Locating a desired net spin moment per atom among crystals of space group C2/m

Which of 10 crystals of space group C2/m comes to a net spin moment per atom of 0.95 μB, within 0.04 μB? Calculations with LDA in SIESTA, made one candidate at a time, answer this.

I list below the density of states near the Fermi level of the candidates, as known from earlier calculations.

```
candidate   DOS within 0.2 eV of the Fermi level (states/eV per atom)
V3S4                                                              0.7
VPt2Te2Se4                                                        0.6
V3Te4                                                             0.8
VPt2S6                                                            0.4
Co5Cu                                                             1.0
Ni6Pt                                                             1.7
Co5Ir                                                             1.5
V3Se4                                                             0.5
FeCoPt                                                            1.1
Co5Rh                                                             1.6
```

For crystals of space group C2/m, earlier results indicate that the net spin moment per atom is mostly larger where the density of states near the Fermi level is higher. I chose the candidates accordingly. I began with V3Te4, which gave 0.29 μB. As the result was below the target, the next candidate needed a higher density of states near the Fermi level. Co5Ir, with 1.5 states/eV per atom, gave 0.97 μB. With this result inside the tolerance, this crystal is the one sought, found after two runs.